Selecting among crystals that contain aluminium by effective electron mass

The question here is which of 12 crystals that contain aluminium has an effective electron mass of 0.413 mₑ, within 0.009 mₑ, with the effective electron mass calculated for one candidate at a time at the PBEsol level in Quantum ESPRESSO.

The minimum direct gap of each candidate is known from earlier calculations and is listed in the following table.

```
candidate   structure  minimum direct gap (eV)
BaAlGeH          P3m1                    1.164
LaAlGa2O6          R3                    3.205
Al4AsP3          P3m1                    1.944
YAlO3            R-3c                    5.109
Al2GaBN4           Pm                    3.650
AlInCdO4          R3m                    1.085
Al2GaSb2P        Imm2                    0.512
AlGa3In2P6       P3m1                    0.774
Al4GeO8          C2/m                    3.952
MgZnAl4Se8      F-43m                    1.669
InAlN2          P-4m2                    1.091
ZnAl2Se4          I-4                    2.183
```

Earlier results for crystals that contain aluminium show that those with a larger minimum direct gap mostly have a larger effective electron mass, and this trend guided the choice of candidates.

Calculated first, AlInCdO4 has an effective electron mass of 0.218 mₑ.

As the result falls short of the target, the search turns to a crystal with a larger minimum direct gap, namely ZnAl2Se4 (2.183 eV), and obtains 0.183 mₑ.

Contrary to the guiding rule, the result for ZnAl2Se4 lies further from the target, so factors other than the minimum direct gap also play a part. Because the last value is too low, Al2GaBN4 is chosen next for its larger minimum direct gap of 3.650 eV, yielding 0.342 mₑ.

Joining the last two results by a straight line suggests a minimum direct gap near 4.305 eV. The nearest remaining candidate is Al4GeO8, with 3.952 eV, for which the result is 0.408 mₑ.

This value matches the target of 0.413 mₑ within the tolerance, so this crystal is the one sought.